# Searching crystals that contain gadolinium for a wanted volume per atom

Among 13 crystals that contain gadolinium, we want one whose volume per atom is 12.09 Å³, within 0.30 Å³. The volume per atom comes from PBEsol calculations in the unnamed code, one crystal at a time.

The mean atomic mass of each candidate is already known. It is listed below.

| candidate | mean atomic mass (u) |
|---|---|
| GdPt2Si2 (I4/mmm) | 121 |
| GdYSc2O6 (Pmn2_1) | 43 |
| GdNbO4 (I4_1/a) | 52 |
| Gd2BiO2 (I4/mmm) | 111 |
| GdY3Ga4O12 (Pm) | 45 |
| Gd4BiSbN4 (P4/mmm) | 102 |
| GdCoNi4 (Cmmm) | 75 |
| Gd3YCu2O8 (Amm2) | 58 |
| GdCu (CsCl type) | 110 |
| GdNiSb (half-Heusler) | 113 |
| GdYN2 (P-6m2) | 69 |
| Gd4BiSbO4 (Pmmn) | 102 |
| SmGd (NiAs type) | 154 |

Which candidate comes next? For crystals that contain gadolinium, earlier results help. A higher mean atomic mass there mostly means a larger volume per atom.

The first candidate is GdYN2. The calculation gives 17.11 Å³.

The result is too high. Next comes a crystal with a lower mean atomic mass. We take GdYSc2O6 (43 u) and get 12.18 Å³.

This is the crystal we were looking for.